### The electron affinity of single layers and the search for a specified value

Among 17 single layers, one with an electron affinity within 0.09 eV of 3.85 eV is sought. Calculations are performed with WC in Quantum ESPRESSO for a single candidate at a time. The geometries were taken from an earlier relaxation with PBEsol. For each candidate, the band gap is available from earlier calculations. The values are as follows.

| candidate | band gap (eV) |
|---|---|
| BiCl3 | 3.4 |
| In2Te5 | 1.0 |
| CdGeCl6 | 2.7 |
| BiSbI6 | 2.3 |
| Hf2SnS6 | 1.0 |
| CrCl3 | 1.8 |
| NiSnBr4 | 0.4 |
| CdPbBr4 | 3.0 |
| YCl3 | 5.1 |
| SnS | 1.3 |
| ScCl3 | 4.0 |
| PbTe | 0.7 |
| SnSiO3 | 3.8 |
| ZrSeS | 0.6 |
| GeS | 1.2 |
| HfSeS | 0.7 |
| CdGeI6 | 0.4 |

For single layers, earlier results indicate that the electron affinity is mostly smaller where the band gap is larger. This trend is used to choose the next candidate.

1. The first candidate is SnS, with a calculated electron affinity of 3.22 eV.
2. As the result falls short of the target, the next candidate should have a smaller band gap. CdGeI6, at 0.4 eV, is chosen and yields 5.65 eV.
3. The last two results, joined by a straight line, point to a band gap of about 1.1 eV. Calculation for the nearest remaining candidate, GeS with 1.2 eV, returns 3.39 eV.
4. The value is below the target. A smaller band gap is therefore sought, and ZrSeS (0.6 eV) is calculated next, giving 5.18 eV.
5. Since the result is too high, the search moves to a larger band gap. The candidate In2Te5, whose band gap is 1.0 eV, gives 3.89 eV.

It is thus the crystal that was sought, and the search ends here.